At which share of Mo replaced by Zr does WMo3Se8 (Pmm2) reach a volume per atom of 23.76 Å³, within 0.20 Å³? This is determined by calculations with rev-vdW-DF2 in VASP. The permitted settings are 0, 33.3, 66.7 and 100 %. No other values can be requested.

Starting value: 20.53 Å³ at 0 %. 66.7 % is run second. The first run used an extreme setting and gave too low a value, which leaves only settings on one side. The value for 66.7 % is 22.55 Å³.

The previous step was too small. Going further, to 100 %, gives 23.80 Å³. That lies within the tolerance, so no further runs are made. An exact value of 23.76 Å³ corresponds, by interpolation, to about 98.9 %.